Goal: a lattice parameter a of 3.568 Å for Y2GaInO6 (P-6m2), within 0.002 Å, by choosing the pressure. Method: PET-OMAD-S, run in UPET. Only the settings 0, 1.5, 3 and 6 GPa are open to us.

The starting point is 0 GPa. There the value is 3.588 Å. So far the value is too high. We know that pressure usually shortens the lattice parameters. The search therefore moves to 3 GPa. The result is 3.567 Å. That result is close enough to the target of 3.568 Å. The search stops here. Exactly 3.568 Å would correspond to about 2.86 GPa, interpolated between the runs.